Which of 13 crystals that contain oxygen has a density of 6.27 g/cm³, to within 0.20 g/cm³? Calculations with r2SCAN+rVV10 in the unnamed plane-wave code, one candidate at a time, answer this.

The mean atomic mass of all candidates is already available, as shown in the following table.

| candidate | structure | mean atomic mass (u) |
|---|---|---|
| SnO | P4/nmm | 67 |
| EuO | rock salt | 84 |
| SrO | NiAs type | 52 |
| OF2 | fluorite | 18 |
| SiO2 | rutile | 20 |
| SiO2 | CdI2 type | 20 |
| Al2O3 | C2/c | 20 |
| Mg2ZnO3 | Immm | 27 |
| CaO | rock salt | 28 |
| SrO | zinc blende | 52 |
| ZnO | CsCl type | 41 |
| Ga2O3 | P-3m1 | 37 |
| Ba2HfO4 | I4/mmm | 74 |

In earlier work on crystals that contain oxygen, the density has generally been higher where the mean atomic mass is higher, so we pick candidates with that in mind.

The search begins with ZnO, giving 7.37 g/cm³. Too high, then, so we look for a lower mean atomic mass and pick Mg2ZnO3 (27 u). The result is 4.79 g/cm³. The linear estimate from the last two results is a mean atomic mass of about 35 u. The closest remaining candidate is Ga2O3, at 37 u, which gives 6.05 g/cm³. Outcome: no match. The mean atomic mass being sought should lie between 37 u and 41 u, judging by the results and the rule behind the search, yet no untried candidate has a mean atomic mass in that interval. The best we managed was 6.05 g/cm³, for Ga2O3.